Goal: find, among 9 crystals of space group R3m that contain nitrogen, one with a band gap of 2.47 eV (±0.10 eV). Each candidate is calculated in turn with LDA in VASP. All structures had been relaxed with r2SCAN before these runs.

The table gives the mean atomic mass, known beforehand for all candidates.

| candidate | mean atomic mass (u) |
|---|---|
| InN | 64.41 |
| B2PN | 16.65 |
| AlN | 20.49 |
| GaAl3N4 | 25.84 |
| GaN | 41.87 |
| TiNb4CN4 | 48.75 |
| Ga5B2N7 | 33.45 |
| Si2GeN4 | 26.40 |
| Ga2PN | 46.11 |

Among crystals of space group R3m that contain nitrogen, those with a higher mean atomic mass have mostly had a smaller band gap in earlier results. That guides which candidate to try.

Starting with AlN: 3.74 eV.

Since the value is too high, the next candidate is Ga5B2N7, whose mean atomic mass is higher (33.45 u). Result: 2.50 eV.

This crystal fits, so the search stops.